Target: transverse strain of Al2CoCu (P4/mmm) at −1.06 % ± 0.10 %. Variable: strain along [001] under uniaxial stress. Method MACE-MPA-0, program MACE. Runs are available only at -3, -1.5, +1.5 and +3 %.

The first calculation, at +1.5 %, gives −0.56 %. Value so far is too high. Since a crystal that is stretched in one direction usually shrinks across it, the next setting is +3 %, which gives −1.11 %. This is within the tolerance around the target of −1.06 %, so the search ends here after two runs.